Runs with PBE in VASP determine at which biaxial strain in the (10-10) plane the volume per atom of Zr2Hf2N3 (R3m) comes to 13.36 Å³, within 0.02 Å³. The available settings are limited to -2.25, -1.5, -0.75 and 0 %.

A first run at -0.75 % yields 13.50 Å³.

The current value is too high. It is known that stretching a crystal usually gives it more volume. The next setting is therefore -1.5 %, giving 13.36 Å³.

The result is within the tolerance, and the search stops.